The question is which strain along [001] under uniaxial stress brings the c-axis phonon-limited resistivity at 300 K of TiPd3 (Cu3Au type) to 12.0 μΩ cm, within 0.1 μΩ cm. Calculations with PBEsol in the unnamed code answer it. The available settings are -1.6, -0.8, +0.8 and +1.6 %. No others can be run.

First setting: +0.8 %. Result: 11.5 μΩ cm.

That is too low. The direction is not yet clear, so a second run follows at -0.8 %. It gives 12.0 μΩ cm.

The result lies within the tolerance. No further runs are needed.